# Crystals of space group P-4m2: selection by maximum zone-centre phonon frequency without LO shift

Objective: a maximum zone-centre phonon frequency without LO shift of 200.41 cm⁻¹ ± 20.00 cm⁻¹ among 11 crystals of space group P-4m2. Method: PBEsol in VASP, one candidate per run. For each candidate, the bulk modulus from earlier calculations is as follows.

| candidate | bulk modulus (GPa) |
|---|---|
| ScAlP2 | 75 |
| In3AgP2Te2 | 54 |
| LiAgGeN2 | 114 |
| AlTlSb2 | 44 |
| Cd2TeSe | 46 |
| Cd2SeS | 57 |
| NaAgHgTe2 | 39 |
| Cd3HgS4 | 61 |
| ZrNbO4 | 204 |
| Cd4Se3S | 55 |
| AlInBi2 | 39 |

Among crystals of space group P-4m2, a higher bulk modulus has mostly gone with a higher maximum zone-centre phonon frequency without LO shift in earlier results, and the search uses this to choose the next candidate.

The search begins with In3AgP2Te2, for which the result is 299.05 cm⁻¹. This is too high, so a crystal with a lower bulk modulus is next: NaAgHgTe2, with 39 GPa. It gives 199.05 cm⁻¹. The value agrees with 200.41 cm⁻¹ within tolerance, which identifies this crystal as the one being searched for.